### Share of Sb replaced by P as a means to set the Young's modulus of AlSb (zinc blende)

The target is a Young's modulus of 93 GPa ± 2 GPa for AlSb (zinc blende). The required share of Sb replaced by P is found from PBEsol runs in Quantum ESPRESSO. The accessible settings are restricted to 0, 25, 50, 75 and 100 %.

A first calculation at 0 % yields 74 GPa.

The first run, at an extreme setting, gave a value too low, so only settings on one side remain. 50 % is next and gives 92 GPa. This is within tolerance of the target, and no further runs are needed.